Biaxial strain in the (001) plane needed for a chosen mean nearest-neighbour distance in Si3GeC2 (Imm2)

Question: at which biaxial strain in the (001) plane does the mean nearest-neighbour distance of Si3GeC2 (Imm2) reach 1.984 Å, within 0.002 Å? We answer this with PBEsol calculations in Quantum ESPRESSO 7.5. Runs are only possible at -4.5, -3, -1.5 and 0 %.

The search begins at −4.5 %, with a result of 1.942 Å.

The last result is too low. The relevant physics is that stretching a crystal usually moves its atoms apart. −1.5 % lies on the side this suggests. Its result is 1.969 Å.

A straight line through the last two runs reaches the target at about +0.2 %. The nearest available setting is 0 %, which gives 1.983 Å.

The result falls within the tolerance. The search is done, with three runs in total.

All runs from this page are collected here. They appear in the order they were made.

| strain (%) | mean nearest-neighbour distance (Å) |
|---|---|
| −4.5 | 1.942 |
| −1.5 | 1.969 |
| 0 | 1.983 |